# Finding the strain along [001] under uniaxial stress at which HfTiO4 (P2/c) reaches a wanted volume per atom

At which strain along [001] under uniaxial stress does the volume per atom of HfTiO4 (P2/c) reach 11.23 Å³, within 0.01 Å³? We answer this with MACE-MPA-0 calculations in MACE. Runs can be performed at -1, -0.5, 0, +0.5 and +1 %, but not at any intermediate setting.

A first run at 0 % gives 11.31 Å³. So far the value is too high. We know that stretching a crystal usually gives it more volume, so the search continues with -0.5 % and obtains 11.27 Å³. The last two runs suggest, on a straight line, a setting of about -1.00 %. We use -1 % and get 11.23 Å³. This is within the tolerance, so the search ends here after three runs.

Below is a summary of every run so far, listed in the order they were done.

```
strain (%)  volume per atom (Å³)
0                          11.31
-0.5                       11.27
-1                         11.23
```